The aim is to find, among 10 crystals of space group Pm-3m, a crystal with a volume per atom of 22.90 Å³, allowing 0.80 Å³. Calculations with r2SCAN in the unnamed plane-wave code are done for one candidate after another.

The known mean atomic mass of each candidate is shown below.

```
candidate	mean atomic mass (u)
Al	26.98
La	138.91
Sc3ReBi	106.01
Te	127.60
Br	79.90
Sr3BiN	97.17
LaB6	29.11
Y	88.91
Ti3AgN	53.10
Se	78.97
```

Earlier results for crystals of space group Pm-3m show that those with a higher mean atomic mass mostly have a larger volume per atom. This trend guides the choice among the candidates. We begin with Sr3BiN, for which the calculation gives 28.51 Å³. Since the value is too high, we move to a crystal with a lower mean atomic mass, namely Se at 78.97 u. Its result is 22.44 Å³. The search thus ends with this crystal, which matches the target of 22.90 Å³ within the tolerance. In total it took two runs.